### The biaxial strain in the (010) plane at which Al4SbAs3 (Cm) reaches a target mean nearest-neighbour distance

I looked for the biaxial strain in the (010) plane at which the mean nearest-neighbour distance of Al4SbAs3 (Cm) reaches 2.50 Å, within 0.01 Å, by calculating it with PBEsol in VASP. Only 0, +1.5, +3 and +4.5 % can be used as settings.

At 0 %, the first calculation yields 2.48 Å.

At this point the result was too low. It is known that stretching a crystal usually moves its atoms apart, so the next run used +3 % and gave 2.52 Å.

Drawing a straight line through the two most recent results puts the target at roughly +1.5 %. The nearest setting I can use is +1.5 %. It gives 2.50 Å.

That is close enough to the target of 2.50 Å, and no further runs were needed.